**Setting the uniaxial stress of Mg5ZnTe6 (P-31m) by varying the strain along [0001] under uniaxial stress**

We search for the strain along [0001] under uniaxial stress at which the uniaxial stress of Mg5ZnTe6 (P-31m) equals 1.733 GPa within 0.200 GPa, using r2SCAN+rVV10 in the unnamed plane-wave code. Runs can only be done at -2, -1, +1 and +2 %. Nothing in between is available.

Starting at −2 %, the calculation returns −1.816 GPa. So far the result is too low. It is known that more stretching needs more tensile stress. This points to +1 % as the next setting, and it gives 0.892 GPa.

From a linear estimate through the last two points, the target lies near +1.9 %. The closest available setting, +2 %, yields 1.776 GPa. That is close enough to the target of 1.733 GPa, so the search stops here after three runs.